At which shear strain between [100] and [001] does TaWN2 (Imm2) have a mean nearest-neighbour distance of 2.198 Å, within 0.001 Å? This is determined with PBE calculations in VASP 6.6.1. Only the following settings are available for runs: 0, +2.25, +4.5 and +6.75 %.

The search begins at 0 %, with a result of 2.206 Å. The first run already used a setting at the end of the range, and its value came out too high. That leaves only the settings on one side of it, so the next run uses +2.25 %. It gives 2.204 Å. Not far enough yet. A run further on, at +4.5 %, gives 2.199 Å. With this result inside the tolerance, the search ends. It took three runs.